The question is this. At which strain along [0001] under uniaxial stress does the minimum direct gap of MgHgO2 (R-3m) reach 3.25 eV, within 0.02 eV? We answer it with calculations using mBJ in VASP. A different method, r2SCAN, was used to relax the structures first. The available settings are limited to -1.2, 0, +1.2 and +2.4 %. Other settings cannot be computed.

A first calculation at -1.2 % gives 3.64 eV. The first setting tried was the outermost one available. The value it produced was too high. Only one direction is left open. The next run uses +1.2 % and returns 3.43 eV. Drawing a straight line through the last two results, we expect the target near +3.3 %. We run at +2.4 %, the closest setting available, and obtain 3.24 eV. The result lies within the tolerance, so no further runs are needed.